Calculations with HSEsol in VASP were used to find which of 9 films that contain selenium has an ionisation energy of 6.20 eV, within 0.05 eV. We calculated one candidate at a time. The calculations used structures that had previously been relaxed with LDA.

The band gap of each candidate is known from earlier calculations and is listed below.

| candidate | crystal structure | film | band gap (eV) |
|---|---|---|---|
| Cd2TeSe(11-20) | P3m1 | 6.6 Å | 2.6 |
| Fe3Se2S4(001) | – | 8 Å, Se at the surface | 1.9 |
| CdSe(10-10) | wurtzite | 14.8 Å | 1.9 |
| TlBiTeSe(11-20) | R3m | 4.3 Å | 1.8 |
| Sc2GeTe3Se(010) | Imm2 | 5.7 Å | 0.9 |
| NaNbSeS(11-20) | P-6m2 | 8.5 Å | 0.5 |
| MgSnSeS(11-20) | R3m | 5.9 Å | 2.3 |
| Hg2TeSe(11-20) | P3m1 | 8.8 Å | 1.4 |
| CdHgSeS(11-20) | R3m | 4.2 Å | 2.5 |

For films that contain selenium, earlier results indicate that the ionisation energy is mostly higher where the band gap is larger. The choice of candidates follows this trend.

The first calculation, for NaNbSeS(11-20), gave 4.05 eV. The value was too low. The next candidate, Cd2TeSe(11-20), has a larger band gap of 2.6 eV, and it gave 6.16 eV. It is therefore the crystal that was looked for. The search required two runs.